## ReMo3Se3S5 (Pm): formation energy against share of Se replaced by Te

For ReMo3Se3S5 (Pm), the formation energy is to be brought to -0.70 eV/atom within 0.01 eV/atom by choosing the share of Se replaced by Te. Runs use LDA in SIESTA 5.4.2. No setting other than 0, 33.3, 66.7 and 100 % can be run.

First run at 100 %: the result is -0.61 eV/atom.

Since the first run sat at the edge of the available settings and its value was too high, the remaining settings all lie on one side. Of these, 66.7 % is tried next and gives -0.70 eV/atom.

This is close enough, and the search ends.